### The biaxial strain in the (0001) plane that gives Ga3As2P (P3m1) a chosen in-plane stress

The task is to find a biaxial strain in the (0001) plane for Ga3As2P (P3m1). At that biaxial strain in the (0001) plane, the in-plane stress should be 1.847 GPa, within 0.200 GPa. Calculations with GFN1-xTB in tblite 0.8.0 answer this. The settings at which a calculation may be performed are restricted to -1.5, -0.75, +0.75 and +1.5 %.

The first result is -1.010 GPa. It comes from the run at -0.75 %.
So far the result was too low. It is known that more stretching needs more tensile stress. That pointed to +0.75 % as the next setting. The run gave 0.931 GPa.
Draw a straight line through the last two results. It meets the target near +1.46 %. The closest setting is +1.5 %, which gives 1.799 GPa.
The target is 1.847 GPa, and this is within the tolerance. We stop here.